## Search over the biaxial strain in the (001) plane for a target density of WS3 (ReO3 type)

The aim is a density of 4.352 g/cm³ for WS3 (ReO3 type), within 0.020 g/cm³. The biaxial strain in the (001) plane required is searched for with GFN1-xTB in tblite 0.8.0. Calculations are available for 0, +1.5, +3 and +4.5 % only.

Starting at 0 %, a value of 4.577 g/cm³ is obtained. It is known that stretching a crystal usually lowers its density. As the current value is too high, +1.5 % is run next and gives 4.457 g/cm³. From the last two runs, a straight line suggests about +2.8 %. The closest setting available is +3 %, which yields 4.342 g/cm³. The target is thus met within the tolerance after three runs.